Which biaxial strain in the (001) plane gives the target mean nearest-neighbour distance in Hf3WO8 (Cmmm)

At which biaxial strain in the (001) plane does the mean nearest-neighbour distance of Hf3WO8 (Cmmm) reach 2.052 Å, to within 0.001 Å? Calculations with PBE in VASP answer this. No setting other than -1.5, -1, -0.5 and 0 % can be run.

At 0 %, the first calculation gives 2.055 Å. The value so far is too high. Since stretching a crystal usually moves its atoms apart, the next setting is −1 %, on the side this points to. It gives 2.049 Å. On a linear estimate the target lies at about −0.50 %. The nearest setting that can be used is −0.5 %. It gives 2.052 Å. That is within the tolerance, so the search ends here.